12 crystals that contain indium are candidates. Goal: formation energy -0.4209 eV/atom within 0.0900 eV/atom. The formation energy of each is computed in turn with r2SCAN in the unnamed plane-wave code. The table below lists the volume per atom of every candidate, taken from earlier calculations.

| candidate | volume per atom (Å³) |
|---|---|
| In2Ni3Bi2 (C2/m) | 19.55 |
| ScInSiGeO7 (P1) | 12.23 |
| InCu (P4/mmm) | 16.99 |
| InAlN2 (P-6m2) | 12.59 |
| Mg3In2O5F2 (I4/mmm) | 13.09 |
| AlGa3In2Sb6 (P31m) | 31.00 |
| InAuPd2Sn (P3m1) | 19.31 |
| Al2GaIn3N6 (P31m) | 13.09 |
| In3Sn (Cm) | 29.49 |
| Ga3In3Sb2As2P2 (Pmn2_1) | 26.57 |
| In2Co (P4/mmm) | 19.17 |
| In3SbAsP (Imm2) | 29.64 |

For crystals that contain indium, earlier results indicate that volumes per atom and formation energies mostly rise together. Candidates are chosen accordingly.

ScInSiGeO7 is calculated first: -2.6338 eV/atom.

The value is too low. In3SbAsP, with a larger volume per atom of 29.64 Å³, comes next and gives -0.3012 eV/atom.

A straight line through the last two results puts the target at a volume per atom of about 28.75 Å³. Nearest among those left: In3Sn (29.49 Å³), giving 0.0298 eV/atom.

The value for In3Sn departs from the target, against expectation from volume per atom. Other factors matter. The search continues. A candidate with a smaller volume per atom should bring the value down. The next one is Ga3In3Sb2As2P2, whose volume per atom is 26.57 Å³, and it gives -0.3079 eV/atom.

Above target. InAuPd2Sn, whose volume per atom is smaller at 19.31 Å³, gives -0.4132 eV/atom.

This crystal satisfies the search for -0.4209 eV/atom. Total: five runs.